PbTiO3 (P4mm), volume per atom. Want 12.409 Å³, within 0.010 Å³. Will scan biaxial strain in the (001) plane. PBEsol calculations in SIESTA. We can compute at 0, +0.8, +1.6 and +2.4 % and at no other settings.

Initial setting 0 %. Got 12.361 Å³. The result is too low. From physics, stretching a crystal usually gives it more volume. So the search goes to +0.8 %. It gives 12.408 Å³. This meets the target of 12.409 Å³. Done after two runs.